Which of the 11 crystals with the zinc-blende structure has a minimum direct gap of 4.38 eV, to within 0.10 eV? The minimum direct gap is calculated for one candidate at a time with LDA in the unnamed code.

Values of volume per atom from earlier calculations are available for all candidates:

| candidate | volume per atom (Å³) |
|---|---|
| SiC | 10.1 |
| BeS | 13.8 |
| MgTe | 32.3 |
| CdTe | 32.9 |
| BP | 11.3 |
| BN | 5.7 |
| BAs | 13.2 |
| BeTe | 21.4 |
| BeSe | 16.4 |
| GaP | 19.6 |
| AlN | 10.2 |

The search draws on a trend seen in earlier results for crystals with the zinc-blende structure, where a larger volume per atom mostly comes with a smaller minimum direct gap.

First, GaP is calculated, giving 1.88 eV. The last result is short of the target, so the search moves to SiC, which has a smaller volume per atom (10.1 Å³). It returns 4.53 eV. Drawing a straight line through the two most recent results points to a volume per atom near 10.6 Å³. We therefore try AlN (10.2 Å³) and obtain 4.39 eV. The search stops at AlN, which gives 4.39 eV and so meets the target of 4.38 eV after three runs.